**Finding the pressure that gives NiCu2Pt (C2/m) a wanted maximum zone-centre phonon frequency without LO shift**

This entry determines, by PBE calculations in the unnamed plane-wave code, the pressure at which NiCu2Pt (C2/m) attains a maximum zone-centre phonon frequency without LO shift of 246 cm⁻¹ within 1 cm⁻¹. For this question I am restricted to runs at 0, 1.5, 3 and 4.5 GPa.

A first calculation at 3 GPa yields 255 cm⁻¹. The value is above the target. A single run does not tell me the direction, so I try 1.5 GPa next and get 250 cm⁻¹. From the last two runs, a straight line points to about 0.3 GPa. At 0 GPa, the nearest available setting, the result is 245 cm⁻¹. The result falls inside the tolerance, and I stop the search at this point.